Selecting crystals that contain germanium by their shear modulus: a worked example

We search 12 crystals that contain germanium for one with a shear modulus of 18.6 GPa, within 2.0 GPa. One candidate at a time is calculated with SevenNet-0 in SevenNet 0.13.0.

Earlier calculations give the volume per atom of each candidate, as listed below.

\begin{tabular}{lr}
\hline
candidate & volume per atom (Å³) \\
\hline
Si3GeSnC3 (R3m) & 14.1 \\
CeGeO4 (I4\_1/a) & 12.4 \\
SiGeSnPb (P-4m2) & 30.7 \\
VNiSiGe (Pm) & 13.9 \\
MgGeO2 (R-3m) & 11.1 \\
YTaSiGeO8 (I-4m2) & 11.8 \\
Ge6SeS5 (P2/m) & 21.0 \\
Mg2GeSnO6 (R3) & 10.9 \\
CdRh2Ge3 (Fmm2) & 17.0 \\
Ba2ReGeO6 (P-3m1) & 14.9 \\
Pt2SiGe (Pmn2\_1) & 16.3 \\
Ir4Si3Ge (Pmc2\_1) & 14.9 \\
\hline
\end{tabular}

The choice is guided by earlier results for crystals that contain germanium. In these, the crystals with a larger volume per atom mostly have a lower shear modulus.

Candidate 1 is YTaSiGeO8, with a calculated shear modulus of 68.1 GPa. The result is above the target. The next choice is a crystal with a larger volume per atom: Ge6SeS5, at 21.0 Å³. It gives 19.9 GPa. This result is within the tolerance, so this is the crystal being sought.